The aim is to establish the pressure for which the lattice parameter c of NbP (I4_1md) lies within 0.009 Å of 11.164 Å. To this end, runs at several settings were made with PBEsol in VASP. The available settings are restricted to 0, 2, 4 and 6 GPa, and no intermediate values can be computed.

The first run, at 0 GPa, gives 11.283 Å. The next run uses 2 GPa and gives 11.235 Å. This setting was chosen because the value so far was too high, and pressure usually shortens the lattice parameters. Since the last result approached the target without reaching it, the setting is moved further on, to 4 GPa, yielding 11.190 Å. A linear estimate from the last two results places the target near 5.2 GPa. The run is therefore made at 6 GPa, the closest setting available, and yields 11.146 Å. No available setting meets the tolerance. The results for 4 GPa and 6 GPa, which are neighbours, enclose the target of 11.164 Å, and linear interpolation between them places it at about 5.2 GPa. The nearest result is that of 6 GPa, namely 11.146 Å.

The following table gives all runs in the order in which they were made.

| pressure (GPa) | c (Å) |
|---|---|
| 0 | 11.283 |
| 2 | 11.235 |
| 4 | 11.190 |
| 6 | 11.146 |